### A search over crystals with the Heusler structure for a target maximum zone-centre phonon frequency without LO shift

Among 8 crystals with the Heusler structure, which one has a maximum zone-centre phonon frequency without LO shift close to 224 cm⁻¹? We accept anything within 6 cm⁻¹. Each run is an r2SCAN calculation in VASP. The table below lists the volume per atom for each candidate. These values come from earlier calculations.

| candidate | volume per atom (Å³) |
|---|---|
| Ru2SiGe | 13.06 |
| MnNi2Hg | 13.83 |
| Ba2AuAs | 31.74 |
| Ca2AuAs | 23.62 |
| LuInCu2 | 17.18 |
| MnAlFe2 | 12.41 |
| Mg2AuAs | 18.48 |
| Sr2AuAs | 27.61 |

Earlier results give us a hint for crystals with the Heusler structure. Those with a larger volume per atom mostly have a lower maximum zone-centre phonon frequency without LO shift. We let this guide the choice. The first candidate is LuInCu2. Its maximum zone-centre phonon frequency without LO shift comes out at 162 cm⁻¹. The value is below the target. Next comes a crystal with a smaller volume per atom: MnAlFe2, at 12.41 Å³. Its result is 322 cm⁻¹. Draw a straight line through the last two results. It puts the target at a volume per atom of about 15.33 Å³. Of the crystals left, MnNi2Hg comes nearest, at 13.83 Å³. It gives 220 cm⁻¹. This is close enough to 224 cm⁻¹. So this crystal is the one we wanted.